Which of 11 crystals that contain chromium has a Young's modulus of 320.5 GPa, within 10.0 GPa? Runs with PET-OMat-S in UPET test one candidate at a time. Earlier calculations give the formation energy of each candidate. The table lists them.

```
candidate,structure,formation energy (eV/atom)
HfCrSiC,R3m,-0.316
TaCrN2,R-3m,-0.712
MnCrP2,P-3m1,-0.499
ZrCrSiC,R3m,-0.303
CrFeCN,P3m1,0.029
TiCrN2,Imma,-1.104
NbCrN2,Fd-3m,-0.686
MnCrSe2,P-3m1,-0.342
ZrHfCrN3,I4mm,-1.342
CrCuS2,R-3m,-0.504
Ta3V2CrC6,P-6,-0.026
```

Among crystals that contain chromium, a higher formation energy mostly goes with a lower Young's modulus, according to earlier results. We use this to choose the next candidate.

1. Run 1 is for Ta3V2CrC6. It gives 275.0 GPa.
2. This is too low. The next choice is HfCrSiC, whose formation energy is lower, at -0.316 eV/atom. It gives 137.6 GPa.
3. HfCrSiC moved the value away from the target, against the rule of thumb. The formation energy alone does not decide the result. The search continues. As that fell short of the target, TiCrN2 followed, a crystal with a lower formation energy (-1.104 eV/atom), and it gave 305.6 GPa.
4. Below the target. Next candidate: ZrHfCrN3, with a lower formation energy of -1.342 eV/atom. Result: 324.8 GPa.

This crystal is the one sought. The search ends.